## A search among crystals of space group P4/mmm for a chosen longitudinal speed of sound

Which of 9 crystals of space group P4/mmm has a longitudinal speed of sound of 6.65 km/s, within 0.08 km/s? To find out, the longitudinal speed of sound is calculated with SevenNet-l3i5 in SevenNet 0.13.0 for one candidate at a time. As a guide, the following table lists the known mean atomic mass of each candidate.

| candidate | mean atomic mass (u) |
|---|---|
| Ca2ZnCdSe4 | 71.73 |
| TiPbSeO2 | 73.21 |
| Al2GaF9 | 24.56 |
| Gd2TiAlO6 | 48.53 |
| AlCuRh2 | 74.09 |
| CsLaSb2O7 | 57.03 |
| NbSF2 | 40.74 |
| SrNb2PbO6 | 57.66 |
| Ba2NbFeO6 | 51.94 |

We know from earlier results that, within crystals of space group P4/mmm, a higher mean atomic mass usually comes with a lower longitudinal speed of sound, and we let this guide the choice.

The search opens with Ba2NbFeO6, which gives 6.36 km/s. This is too low, so the next candidate should have a lower mean atomic mass. We take Gd2TiAlO6, with a mean atomic mass of 48.53 u, and obtain 6.56 km/s. Too low. Following the rule of thumb, we move to a lower mean atomic mass and calculate NbSF2 (40.74 u), which gives 6.69 km/s. This value lies within the tolerance of the target, so this crystal is the one we were looking for.